# Finding a crystal with a set density of states at the Fermi level among crystals that contain barium

To find which of 14 crystals that contain barium reaches a density of states at the Fermi level of 0.518 states/eV per atom within 0.020 states/eV per atom, we ran PBE calculations in the unnamed code, one candidate at a time.

Each candidate's mean nearest-neighbour distance had been calculated earlier. These values are given below.

<table>
<tr><th>candidate</th><th>mean nearest-neighbour distance (Å)</th></tr>
<tr><td>Ba2MnSnO6 (P4/mmm)</td><td>2.156</td></tr>
<tr><td>BaMnPbAs (Imm2)</td><td>2.928</td></tr>
<tr><td>BaSnSeO2 (P4/mmm)</td><td>2.447</td></tr>
<tr><td>RbBaFe4As4 (Cmmm)</td><td>2.547</td></tr>
<tr><td>Ba2TiRuO6 (Fm-3m)</td><td>2.171</td></tr>
<tr><td>BaMnPbSb (Imm2)</td><td>3.076</td></tr>
<tr><td>BaPd2As2 (I4/mmm)</td><td>2.770</td></tr>
<tr><td>BaCaMn2O6 (P4/mmm)</td><td>2.079</td></tr>
<tr><td>BaRuO3 (cubic perovskite)</td><td>2.190</td></tr>
<tr><td>BaMnPbBi (Imm2)</td><td>3.128</td></tr>
<tr><td>Ba2TiMnO6 (P4/mmm)</td><td>2.136</td></tr>
<tr><td>Ba2TiPbO6 (P4/mmm)</td><td>2.200</td></tr>
<tr><td>BaSnSO2 (P4/mmm)</td><td>2.393</td></tr>
<tr><td>BaAg2As2 (I4/mmm)</td><td>2.860</td></tr>
</table>

Earlier results had shown that, for crystals that contain barium, the mean nearest-neighbour distance and density of states at the Fermi level mostly rise together, a larger mean nearest-neighbour distance going with a higher density of states at the Fermi level. This informed the choice.

We started with BaRuO3, which gave 0.426 states/eV per atom.

The result fell short of the target, so we went to BaSnSO2, whose mean nearest-neighbour distance of 2.393 Å is larger. It gave 0.142 states/eV per atom.

For BaSnSO2, the value moved away from the target, which showed that the mean nearest-neighbour distance was not the only factor. We carried on with the search. Since the result was too low, we chose BaAg2As2, with a larger mean nearest-neighbour distance (2.860 Å). Its result was 0.429 states/eV per atom.

Following a straight line through the last two points, we aimed for a mean nearest-neighbour distance of about 3.005 Å. The nearest remaining crystal, BaMnPbSb at 3.076 Å, gave 0.668 states/eV per atom.

The last two results, on a straight line, pointed to a mean nearest-neighbour distance of about 2.940 Å. Among those left, BaMnPbAs (2.928 Å) was nearest. Its result was 0.525 states/eV per atom.

It was within the tolerance, so this crystal was the one sought and the search stopped.